Our task concerns BaMg2P2 (P-3m1). We look for the biaxial strain in the (0001) plane at which its volume per atom is 24.702 Å³, within 0.040 Å³. The calculations use PET-OMat-S+D3(BJ) and run in UPET 0.3.1. Only the following settings can be chosen for a run: 0, +0.75, +1.5 and +2.25 %.

Let us start with 0 %. The result is 24.451 Å³. The current value is too low. Here the physics helps, since stretching a crystal usually gives it more volume. The next setting is therefore +0.75 %. It gives 24.712 Å³. That is what we wanted. The target of 24.702 Å³ is reached within the tolerance, and the search ends after two runs.